# Minimum direct gap of Zn2SeS (P-4m2) as a function of biaxial strain in the (001) plane

Calculations with WC in GPAW were used to find the biaxial strain in the (001) plane giving Zn2SeS (P-4m2) a minimum direct gap of 1.240 eV, within 0.005 eV. These calculations used structures relaxed previously with PBE. The set of settings was fixed in advance at -1, 0, +1 and +2 %, so runs could be made at these values only.

The run at 0 % came first and gave 1.340 eV. Too high so far. One run alone could not show the direction, and a second was made at -1 %, with 1.344 eV. The direction was wrong. The next run was placed on the other side, at +1 %, and gave 1.319 eV. The last step had gone the right way but not far enough, so the next run was made further on, at +2 %. It gave 1.240 eV. That met the target of 1.240 eV within the tolerance, so the search stopped.